# Crystals that contain titanium: search for a prescribed density of states near the Fermi level

Among 10 crystals that contain titanium, which one has a density of states near the Fermi level of 0.820 states/eV per atom, to within 0.050 states/eV per atom? Candidates are calculated one after the other with PBEsol in Elk.

Each candidate is listed below together with its mean atomic mass, which is already known.

| candidate | mean atomic mass (u) |
|---|---|
| TiRu (P4/nmm) | 74.5 |
| TiTaWC3 (P3m1) | 74.8 |
| TiWSi2 (R-3m) | 72.0 |
| TiTaNb2 (P4mm) | 103.7 |
| Ti2AlC (P6_3/mmc) | 33.7 |
| TiNbRu2 (P4/mmm) | 85.7 |
| TiNb3 (P4/mmm) | 81.6 |
| TiTaN2 (P-3m1) | 64.2 |
| TiMo2 (Fmmm) | 79.9 |
| TiN (rock salt) | 30.9 |

Earlier results for crystals that contain titanium show that those with a higher mean atomic mass mostly have a higher density of states near the Fermi level. This relation is used to guide the choice of candidates.

1. For TiNb3, the first crystal considered, the calculation gives 1.684 states/eV per atom.
2. Being above the target, this result points to a crystal with a lower mean atomic mass. Ti2AlC, whose mean atomic mass is 33.7 u, gives 0.336 states/eV per atom.
3. Since the result falls short of the target, the next candidate should have a higher mean atomic mass. TiTaN2, at 64.2 u, is selected and yields 0.540 states/eV per atom.
4. This is too low, so a crystal with a higher mean atomic mass is chosen next: TiRu, with a mean atomic mass of 74.5 u. It gives 0.838 states/eV per atom.

The value agrees with the target of 0.820 states/eV per atom within the tolerance, so this crystal is the one being looked for.